### Tuning the minimum optical phonon frequency of NiAs (NiAs type) by pressure

Calculations with PBEsol, performed in VASP 6.6.1, are used to determine the pressure at which the minimum optical phonon frequency of NiAs (NiAs type) equals 142 cm⁻¹ to within 2 cm⁻¹. Calculations are available only at the following settings: 0, 5, 10 and 15 GPa.

A first calculation is made at 0 GPa and returns 114 cm⁻¹. The first run used the extreme setting, and the value it gave is too low. Only settings on one side of the range remain, so 5 GPa is tried next. It gives 128 cm⁻¹. According to a linear estimate based on the last two runs, the target should be met at about 10.0 GPa. At 10 GPa, the nearest setting that can be used, the result is 138 cm⁻¹. Although the change was in the right direction, the target was not reached. Continuing to 15 GPa yields 148 cm⁻¹. Although 142 cm⁻¹ lies between the results for 10 GPa and 15 GPa, which are adjacent among the available settings, neither result falls within the tolerance. Of the two, 10 GPa comes closest, with 138 cm⁻¹. Interpolating linearly gives an estimate of about 12.0 GPa.